To locate the biaxial strain in the (010) plane at which TiTaSiGe (Pmmm) attains a density of 9.13 g/cm³ within 0.02 g/cm³, we performed WC calculations in SIESTA at several settings. The setup permits computations at -3, -2, -1 and 0 %, and no further settings are included in the series.

The first run, at 0 %, gives 8.78 g/cm³.

As the current result is too low and stretching a crystal usually lowers its density, the search continues on the side this indicates, with -1 %. That run gives 8.89 g/cm³.

A linear estimate based on the two latest runs puts the target near -3.2 %. Running at -3 %, the nearest available setting, we obtain 9.14 g/cm³.

At -3 % the result of 9.14 g/cm³ satisfies the target of 9.13 g/cm³, and no further runs are needed. In total, three runs were made.

The following table gives every run of the procedure in the sequence in which it was performed.

| strain (%) | density (g/cm³) |
|---|---|
| 0 | 8.78 |
| -1 | 8.89 |
| -3 | 9.14 |